The question here is at which thickness of a film with (100) faces the ionisation energy of Mg2AlAgS4 (I-42m) reaches 5.887 eV, within 0.008 eV. We answer it with PBEsol+D3(BJ) calculations in SIESTA. Structure relaxation was done in an earlier step, using HSE06. Only the following settings are available for runs: 5.7, 8.5, 11.3 and 14.2 Å.

We start at 8.5 Å and get 6.026 eV. This is too high. To find out which way the value moves, we make a second run at 11.3 Å and get 6.034 eV. Wrong direction. On the other side, at 5.7 Å, the run gives 5.891 eV. Since the value is within the tolerance, the workflow stops at this point.